# Finding a crystal of the required density of states near the Fermi level among crystals that contain cobalt

Which of these 12 crystals that contain cobalt comes to a density of states near the Fermi level of 0.55 states/eV per atom within 0.04 states/eV per atom? Candidates are taken one at a time, with PBEsol calculations in the unnamed code.

From earlier work, the mean nearest-neighbour distance of each candidate is as follows.

\begin{tabular}{lrr}
\hline
candidate & structure & mean nearest-neighbour distance (Å) \\
\hline
Co2Ni2Pd & R-3m & 2.4500 \\
CoCu5Pt & Cm & 2.4956 \\
SrCoTeO & Cmcm & 2.2278 \\
CoNi2W2Si4 & P3m1 & 2.3314 \\
CoRu2Sn & Heusler & 2.6472 \\
In2Co3Pd3Sn2 & Pmm2 & 2.5414 \\
CoNiPd4Sn2 & Pmmm & 2.6797 \\
K2MnCoF6 & P4/mmm & 2.1953 \\
Co2AgW & P4/mmm & 2.5669 \\
Fe5Co4Pd & P4/mmm & 2.4409 \\
FeCo3Ni3Ge & P4mm & 2.4492 \\
CoSi & P6/mmm & 2.3211 \\
\hline
\end{tabular}

Previous results suggest that, for crystals that contain cobalt, the density of states near the Fermi level is mostly higher where the mean nearest-neighbour distance is larger. Candidates are picked with this in mind.

1. We begin with CoRu2Sn. Its density of states near the Fermi level is calculated as 1.59 states/eV per atom.
2. Since that is too high, SrCoTeO is run next for its smaller mean nearest-neighbour distance (2.2278 Å). It gives 0.56 states/eV per atom.

This crystal is the one sought, and the search ends.